Here we search 11 crystals of space group F-43m that contain silver for a density of 3.88 g/cm³, to within 0.30 g/cm³. Each candidate is calculated in turn with PBEsol, using Quantum ESPRESSO.

Each candidate's mean atomic mass is already available. Here they are.

```json
[
  {"candidate": "CsRbInAgF6", "mean atomic mass (u)": 55.51},
  {"candidate": "Li2AlAg", "mean atomic mass (u)": 37.18},
  {"candidate": "NaVAgF6", "mean atomic mass (u)": 32.87},
  {"candidate": "TaAlCoAg", "mean atomic mass (u)": 93.68},
  {"candidate": "Ni4CuAgTe8", "mean atomic mass (u)": 101.93},
  {"candidate": "CsRbInAgI6", "mean atomic mass (u)": 120.25},
  {"candidate": "MnFeAgGe", "mean atomic mass (u)": 72.82},
  {"candidate": "MnAgPtGe", "mean atomic mass (u)": 107.63},
  {"candidate": "CsRbInAgBr6", "mean atomic mass (u)": 92.05},
  {"candidate": "GaInAgPt", "mean atomic mass (u)": 121.87},
  {"candidate": "CsRbInAgCl6", "mean atomic mass (u)": 65.38}
]
```

The choice is guided by a trend seen earlier for crystals of space group F-43m that contain silver: those with a higher mean atomic mass tend to have a higher density.

First up is CsRbInAgI6, which gives 5.00 g/cm³.

Too high, so the next pick has a lower mean atomic mass. That is MnAgPtGe, at 107.63 u, and it comes out at 11.70 g/cm³.

Against the rule of thumb, MnAgPtGe took the result further from the target. Clearly mean atomic mass is not the whole story, and we continue. Since the result is too high, we go to a lower mean atomic mass: NaVAgF6, at 32.87 u, gives 3.36 g/cm³.

The last two results, taken on a straight line, suggest a mean atomic mass of roughly 37.53 u. Nearest to that among the rest is Li2AlAg (37.18 u), giving 4.09 g/cm³.

This is the crystal we were looking for, found after four runs.